## Screening crystals that contain gallium by mean nearest-neighbour distance

Which crystal, of 11 crystals that contain gallium, reaches a mean nearest-neighbour distance of 2.414 Å, within 0.030 Å? Candidates are calculated singly with PBEsol in SIESTA. Known mean atomic mass of the candidates:

```json
[
  {"candidate": "Zn2GaIn3Te8", "structure": "C2", "mean atomic mass (u)": 111.8},
  {"candidate": "GaSb3As4", "structure": "R3m", "mean atomic mass (u)": 91.8},
  {"candidate": "ScGaCu2O4", "structure": "P-3m1", "mean atomic mass (u)": 38.2},
  {"candidate": "TaGa3", "structure": "Cu3Au type", "mean atomic mass (u)": 97.5},
  {"candidate": "GaCu3O3", "structure": "R32", "mean atomic mass (u)": 44.1},
  {"candidate": "GaB3Sb2As2", "structure": "P3m1", "mean atomic mass (u)": 61.9},
  {"candidate": "GaAg2BiS4", "structure": "I-42m", "mean atomic mass (u)": 77.8},
  {"candidate": "Al2Ga3Sb3AsP", "structure": "Cm", "mean atomic mass (u)": 73.4},
  {"candidate": "GaP", "structure": "rock salt", "mean atomic mass (u)": 50.3},
  {"candidate": "ScGaN2", "structure": "P3m1", "mean atomic mass (u)": 35.7},
  {"candidate": "GaIn3Sb3N", "structure": "Amm2", "mean atomic mass (u)": 99.2}
]
```

Earlier results for crystals that contain gallium show that those with a higher mean atomic mass mostly have a larger mean nearest-neighbour distance. This guides the choice of candidate.

The search starts with ScGaCu2O4, which gives 1.891 Å. Too low. Next comes GaAg2BiS4, with a higher mean atomic mass of 77.8 u. Result: 2.414 Å. The result lies within the tolerance, so this is the crystal being sought.